Searching among chlorine-doped crystals that contain carbon for a given substitution energy

Calculations with PBEsol in VASP are used to find which of 11 chlorine-doped crystals that contain carbon has a substitution energy of 5.41 eV, within 0.10 eV. They are made for one candidate at a time.

For each candidate, the change in volume per atom is already known from previous calculations, and the table below gathers them.

```
candidate	crystal structure	defect	change in volume (%)
ZrHfC2	R-3m	Cl-doped, cell of 28 atoms	2.84
ZrTiCN	P4mm	Cl-doped, cell of 32 atoms	2.62
Zr4CN3	P2/m	Cl-doped, cell of 32 atoms	2.90
WC	WC type	Cl-doped, cell of 36 atoms	1.98
ZrHf3C3N	R3m	Cl-doped, cell of 32 atoms	2.21
Ta4NbC5	R-3m	Cl-doped, cell of 40 atoms	2.50
YB2C2	P4/mbm	Cl-doped, cell of 40 atoms	4.23
MoCS	Cmc2_1	Cl-doped, cell of 36 atoms	0.75
In2TeC	R3m	Cl-doped, cell of 28 atoms	-1.10
In2Fe2SeC	P4mm	Cl-doped, cell of 24 atoms	-0.25
Pb2CBr2O3	P4/mbm	Cl-doped, cell of 32 atoms	-0.90
```

The choice is guided by what earlier results show for chlorine-doped crystals that contain carbon: a larger change in volume per atom usually comes with a higher substitution energy.

The first candidate is Cl-doped ZrTiCN, whose substitution energy comes out as 0.55 eV. Since the value is too low, the next candidate is Cl-doped YB2C2, with a larger change in volume per atom of 4.23 %. Its result is 5.46 eV. Its result lies within the tolerance of the target, so this is the crystal sought, found after two runs.